For BeO (P4_2/mnm), a maximum zone-centre phonon frequency without LO shift of 965.04 cm⁻¹ is wanted, with a tolerance of 0.40 cm⁻¹. The strain along [110] under uniaxial stress is changed from run to run, and the maximum zone-centre phonon frequency without LO shift is calculated each time with PBEsol in the unnamed code. It should be kept in mind that runs are possible at -2, -1, 0, +1 and +2 % and at no other settings.

The search is started at +1 %, where 965.79 cm⁻¹ is obtained.

Since the value is too high and the right direction is not yet known, a second run is made at +2 %. This gives 964.03 cm⁻¹.

The search ends here without success. Between +1 % and +2 % there is no further setting, and the target of 965.04 cm⁻¹ is passed somewhere between their results, yet both lie outside the tolerance. +1 % gives the nearest value, 965.79 cm⁻¹. Interpolating linearly, about +1.4 % would be needed.